# Finding the biaxial strain in the (001) plane that gives InSb (zinc blende) a chosen mean nearest-neighbour distance

The task was to set the biaxial strain in the (001) plane so that InSb (zinc blende) had a mean nearest-neighbour distance of 2.841 Å, within 0.001 Å. Calculations with PBEsol in VASP 6.6.1 answered it. The available settings were 0, +1, +2 and +3 %. No others could be used.

At 0 %, the first run gave 2.824 Å. We had a value that was too low. The physics was clear: stretching a crystal usually moves its atoms apart. So +1 % came next. Its result was 2.832 Å. A straight line through the last two runs reached the target at about +2.1 %. The nearest available setting was +2 %. It gave 2.841 Å. With 2.841 Å at +2 %, the target was met. In total we made three runs.